Calculations with PBEsol in the unnamed plane-wave code were made, one candidate at a time, to find which of 9 crystals that contain potassium had a transverse speed of sound of 2.512 km/s within 0.050 km/s.

Each candidate's mean nearest-neighbour distance, known from previous calculations, is shown in the table below.

| candidate | structure | mean nearest-neighbour distance (Å) |
|---|---|---|
| RbKNb2O6 | R3m | 2.071 |
| KNa2Cl3 | Immm | 2.822 |
| KAg2I3 | Cmcm | 2.950 |
| K2SeBr6 | Fm-3m | 2.807 |
| K3NaS2O8 | P-3m1 | 1.808 |
| KNaLi6Pb2O8 | P1 | 2.018 |
| K4Se3S3 | P1 | 2.586 |
| KBiO2 | R-3m | 2.510 |
| KV2O5 | Pmmn | 1.852 |

Earlier results for crystals that contain potassium showed that those with a larger mean nearest-neighbour distance mostly had a lower transverse speed of sound. This guided the choice of candidates. The calculation for K2SeBr6, taken first, gave 1.387 km/s. Since the value fell short of the target, KNaLi6Pb2O8, with its smaller mean nearest-neighbour distance of 2.018 Å, was taken next, giving 2.489 km/s. The crystal sought had been found, after two runs.